### Screening crystals that contain gallium for a given band gap

The question is which of 14 crystals that contain gallium has a band gap of 5.40 eV, within 0.20 eV. The band gap was calculated for one candidate at a time, with HSEsol in the unnamed plane-wave code. The geometries used here come from an earlier relaxation with LDA.

For guidance, the table gives the known mean atomic mass of every candidate.

| candidate | structure | mean atomic mass (u) |
|---|---|---|
| GaAlAs2 | P3m1 | 61.64 |
| Sc3Ga2N5 | R-3m | 34.43 |
| Ga2BSbP2 | P1 | 55.66 |
| GaAlAs2 | P-4m2 | 61.64 |
| Ga2BP3 | Cc | 40.53 |
| Ga2BSb3 | Cc | 85.92 |
| ScAlGa2O6 | Cm | 30.74 |
| GaIn3P4 | I-43m | 67.26 |
| GaAlAs2 | Cm | 61.64 |
| Sc3GaInN5 | R3m | 38.94 |
| Ga3InSb4 | R3m | 101.38 |
| Ga2O3 | R-3c | 37.49 |
| Ga4B2Sb5P | P1 | 78.36 |
| GaIn3Te4 | I-42m | 115.57 |

For crystals that contain gallium, previous results indicate that the mean atomic mass and the band gap tend to move in opposite directions: where the mean atomic mass is higher, the band gap is mostly smaller. This informs the order of candidates. Starting with GaAlAs2 (P-4m2), the result is 1.88 eV. That is too low, so the next candidate should have a lower mean atomic mass: ScAlGa2O6, at 30.74 u. It gave 5.28 eV. With this result, the crystal sought has been found, after two runs.